An electron affinity of 4.248 eV, within 0.100 eV, is looked for among 13 films with (001) faces. Candidates are calculated singly with PBE in the unnamed plane-wave code. For reference, mean nearest-neighbour distance is listed below for all candidates, taken from calculations made earlier.

| candidate | crystal structure | film | mean nearest-neighbour distance (Å) |
|---|---|---|---|
| In2MoO6(001) | P4_2/mnm | 14.4 Å | 1.976 |
| HfSe2(001) | P2_1/c | 13.2 Å | 2.607 |
| Mg2ZnO3(001) | Immm | 9.1 Å | 2.047 |
| HfTiO4(001) | P2/c | 10.2 Å | 1.901 |
| ScAl2InO6(001) | P2_1/c | 5.1 Å | 1.863 |
| Sr2Ca3Br10(001) | – | 11 Å, Sr at the surface | 2.917 |
| GeSnO4(001) | P2_1/c | 10.3 Å | 1.883 |
| SnF2(001) | P4_12_12 | 15.0 Å | 2.129 |
| SiO2(001) | rutile | 8.1 Å | 1.703 |
| Pb3Se2S(001) | Immm | 13.0 Å | 2.868 |
| RbBiO2(001) | C2/c | 5.0 Å | 2.243 |
| CdSb(001) | Pbca | 8.7 Å | 2.833 |
| CaBr2(001) | rutile | 4.4 Å | 2.803 |

The candidates were chosen with the help of a trend seen in earlier results for films with (001) faces: where the mean nearest-neighbour distance is larger, the electron affinity is mostly smaller.

The search is started with CaBr2(001). Its electron affinity is found to be 2.601 eV. The value lies below the target, and a candidate with a smaller mean nearest-neighbour distance is taken: SnF2(001) (2.129 Å), which gives 2.741 eV. The result is below the target. SiO2(001), whose mean nearest-neighbour distance is smaller (1.703 Å), is calculated next, and 4.375 eV is obtained. Fitting a straight line to the last two results gives a mean nearest-neighbour distance of about 1.736 Å. So ScAl2InO6(001) is next, at 1.863 Å. Its result is 4.283 eV. The target of 4.248 eV is met within the tolerance, so this crystal is the one that was looked for.